## Tuning the density of Si3Ge3N8 (C2) by share of Si replaced by Hf

Using UPET 0.3.1 and PET-MAD-S 1.6+D3(BJ), a series of runs was performed on Si3Ge3N8 (C2) to locate the share of Si replaced by Hf at which its density equals 7.46 g/cm³ within 0.20 g/cm³. The available settings are limited to 0, 33.3, 66.7 and 100 %.

Starting at 33.3 %, the calculation returns 6.06 g/cm³.

Being below the target, the first value does not by itself indicate how to proceed, so 100 % is tried next and gives 8.36 g/cm³.

Fitting a straight line to the two most recent points suggests about 74 %. The closest setting that can be used is 66.7 %, where the result is 7.53 g/cm³.

The result is within the tolerance, so no further runs are needed. The search required three runs in total.